A crystal with a transverse speed of sound of 5.164 km/s, within 0.100 km/s, was sought among 13 crystals of three elements. The transverse speed of sound was calculated for one candidate after another with PBEsol in VASP. The mean nearest-neighbour distance of each candidate is known from earlier calculations and is listed below.

| candidate | structure | mean nearest-neighbour distance (Å) |
|---|---|---|
| Mg3CdTe4 | Cm | 2.7901 |
| Al6As5N | P31m | 2.2232 |
| KNa7Se4 | P-43m | 2.9521 |
| Al6MoO12 | R-3 | 1.8659 |
| In2SeS | Pmn2_1 | 2.5809 |
| TiZnN2 | I-42d | 1.9459 |
| WSnTe4 | Imma | 2.7537 |
| Ca3ZnO4 | Cmmm | 2.2954 |
| SnPb4Se5 | I4/mmm | 3.0147 |
| LiAsCl6 | R-3 | 2.3121 |
| Ti2RuMo | P4/mmm | 2.6610 |
| NbV2Si6 | C222 | 2.4877 |
| Ga3AsP2 | P3m1 | 2.3676 |

Among crystals of three elements, earlier results indicate that the transverse speed of sound is mostly lower where the mean nearest-neighbour distance is larger. This served as a guide in the search. The first calculation was done for Mg3CdTe4 and gave a transverse speed of sound of 1.643 km/s. Too low a result was obtained, and the next candidate, Al6MoO12, was picked for its smaller mean nearest-neighbour distance of 1.8659 Å. Its result is 5.222 km/s. This lies within the tolerance, and the search was stopped after two runs, with this crystal as the result.